## Search for a target density among crystals of two elements

Which of 14 crystals of two elements has a density of 4.994 g/cm³, within 0.100 g/cm³? To answer this, the density is computed for each candidate in turn, with PET-OMat-S+D3(BJ) in UPET.

For each candidate, the mean atomic mass is known in advance. The values are:

```
candidate  structure  mean atomic mass (u)
BiBr3            P-3                112.17
SrSe       CsCl type                 83.30
RbBr       rock salt                 82.69
MoSe2       P6_3/mmc                 84.63
CrI2            P2_1                101.93
PI3             P6_3                102.92
AlSe          P6_3mc                 52.98
As4Te3          C2/m                 97.50
MgI2       CdI2 type                 92.70
AlN          WC type                 20.49
Y2O3          P6/mmm                 45.16
As2S3           C2/m                 49.20
HgCl2           Pnma                 90.50
TiO2        fluorite                 26.62
```

Among crystals of two elements, earlier calculations indicate that those with a higher mean atomic mass generally also have a higher density, and the selection was made on this basis.

1. The first candidate is AlSe, with a calculated density of 3.582 g/cm³.
2. The value falls short of the target. The next candidate therefore has a higher mean atomic mass: MgI2, at 92.70 u, which gives 4.600 g/cm³.
3. A linear estimate based on the two most recent results suggests a mean atomic mass near 108.07 u. Calculated next is BiBr3, the nearest remaining at 112.17 u, giving 4.935 g/cm³.

As the result lies within the tolerance, the search ended with this crystal.